Here is our question. At which biaxial strain in the (001) plane does the volume per atom of Zn2HgSn3P6 (P-4m2) reach 24.90 Å³, within 0.07 Å³? We answer it with PET-OMat-S calculations in UPET 0.3.1. Keep in mind that only a few settings are available. They are -3, -1.5, 0, +1.5 and +3 %.

Let us start with 0 %. The result is 24.22 Å³. The current value is too low. Here the physics helps, since stretching a crystal usually gives it more volume. The next setting is therefore +3 %. It gives 24.91 Å³. The result is close enough to the target of 24.90 Å³. We can stop the search now.